Search over biaxial strain in the (001) plane for a given minimum direct gap of CdF2 (fluorite)

This section determines, by HSE06 calculations in VASP, the biaxial strain in the (001) plane that brings the minimum direct gap of CdF2 (fluorite) to 5.70 eV with a tolerance of 0.01 eV. The crystal structures were relaxed beforehand with PBEsol, a different method from the one used for the values here. The available runs are restricted to 0, +0.75, +1.5 and +2.25 %.

The search begins at 0 %, where the value is 5.79 eV.

The first run was made at one end of the range of settings, and its value came out too high. Only settings on one side of it therefore remain, so +0.75 % was run next, giving 5.75 eV.

Fitting a straight line to the last two results puts the target at roughly +1.69 %. The closest setting that can be used is +1.5 %, and it gives 5.70 eV.

The target is reached to within tolerance, and the search ends.